# Finding a crystal with a given density among crystals that contain selenium

Among 11 crystals that contain selenium, we look for a density of 6.74 g/cm³ with a tolerance of 0.10 g/cm³. The density of each candidate is calculated with LDA in VASP, one at a time.

The table below lists the mean atomic mass of each candidate, which is already known.

| candidate | mean atomic mass (u) |
|---|---|
| LaSe (rock salt) | 109 |
| MnSe (rock salt) | 67 |
| Ga3Se (Cu3Au type) | 72 |
| SnSeS (P3m1) | 77 |
| InSe (P-6m2) | 97 |
| PtSe2 (fluorite) | 118 |
| Nb4GaSe8 (F-43m) | 83 |
| LiLaSe3 (cubic perovskite) | 77 |
| CaSe (rock salt) | 60 |
| Sr2SeS (R-3m) | 72 |
| SnSe (zinc blende) | 99 |

For crystals that contain selenium, earlier results give a useful rule: when the mean atomic mass is higher, the density is mostly higher too. The choice below follows this rule.

1. The first candidate is LiLaSe3. Its density comes out as 6.23 g/cm³.
2. The value is short of the target, so a crystal with a higher mean atomic mass comes next. For Nb4GaSe8, with 83 u, the result is 6.55 g/cm³.
3. Too low. Following the rule of thumb, we pick InSe, with a higher mean atomic mass of 97 u. The result is 5.78 g/cm³.
4. The result for InSe moved away from the target, against the rule of thumb. So the mean atomic mass does not decide everything. The search continues. To raise the result, we choose a higher mean atomic mass. The candidate LaSe (109 u) gives 6.77 g/cm³.

No further crystals need to be checked, because this result is within the tolerance. This crystal is the one that was looked for.